Target: a volume per atom of 18.44 Å³ for AlCuS2 (I-42d), within 0.01 Å³. Variable: strain along [001] under uniaxial stress. Method: r2SCAN in the unnamed code. Runs are available only at 0, +1, +2 and +3 %.

Starting at 0 %, the calculation gives 18.36 Å³. Current result: too low. Because stretching a crystal usually gives it more volume, the search moves to +1 %. Result: 18.40 Å³.

The last two runs, joined by a straight line, put the target near +2.0 %. The run at +2 %, the closest setting available, gives 18.44 Å³. The target was 18.44 Å³. This result is within tolerance, and the search stops here.

The table gives every run in chronological order.

```
strain (%)	volume per atom (Å³)
0	18.36
1	18.40
2	18.44
```